Question for this entry: at which biaxial strain in the (001) plane does the effective electron mass of SrSc2HfO6 (Imm2) come to 1.268 mₑ (within 0.005 mₑ)? I answer it with PBEsol runs in the unnamed plane-wave code. I can only run the calculations at -1.5, -0.75, 0, +0.75 and +1.5 %.

First setting tried: 0 %. Result: 1.319 mₑ. That is too high, and one run does not tell me which way to go, so I made a second run at −0.75 %. It gives 1.294 mₑ. The linear estimate from the last two runs is about −1.53 %. I used −1.5 %, the closest setting, and got 1.266 mₑ. Close enough to 1.268 mₑ. Search done.